We want to find the strain along [100] under uniaxial stress at which ZrO2 (P2_1/c) has a transverse strain of -0.291 %, within 0.060 %. To find it, we use calculations with r2SCAN, carried out in the unnamed code. Calculations are available only at the following settings: -2.4, -1.2, +1.2 and +2.4 %.

A first run at +2.4 % yields -0.612 %.

The value so far is too low. Since a crystal that is stretched in one direction usually shrinks across it, the next setting should lie on the side this indicates, so we try +1.2 %. It gives -0.298 %. This lies close enough to the target, and we stop here.